Using PET-OMat-S in UPET, we calculate the shear modulus of 14 crystals that contain titanium one after the other until one reaches 109.9 GPa within 5.0 GPa.

Earlier calculations give the formation energy of each candidate, as the following table lists.

```
candidate            formation energy (eV/atom)
TiTaCrN3 (P3m1)                         −1.0525
ZrTi3CrN5 (Cm)                          −1.4692
TiTaAl4 (P2/m)                          −0.3443
TiCoNi3Si10 (R3m)                       −0.3613
TiAl2Co2W (C222_1)                      −0.3132
HfTiAg3 (P4mm)                          −0.0270
TiTaW2 (Cmm2)                           −0.0066
ZrTi3Nb2N6 (P3m1)                       −1.4822
LaTiPb4 (P6/mmm)                         0.0128
SrTiBePb2 (P4/nmm)                      −0.0166
ZrHfTi2N4 (P2/m)                        −1.7656
Ti2NiRuSi2 (P2_1/m)                     −0.8112
Zr3TiAl3Si (Pm)                         −0.4488
ZrTi2CrN4 (P2/m)                        −1.3944
```

The choice of the next candidate follows a trend seen in earlier results for crystals that contain titanium: a higher formation energy mostly comes with a lower shear modulus. We begin with HfTiAg3, which gives 37.3 GPa. This result is too low, so we turn to a crystal with a lower formation energy: TiTaCrN3, whose formation energy is −1.0525 eV/atom. It gives 113.4 GPa. The result meets the target of 109.9 GPa, so this crystal is the one sought.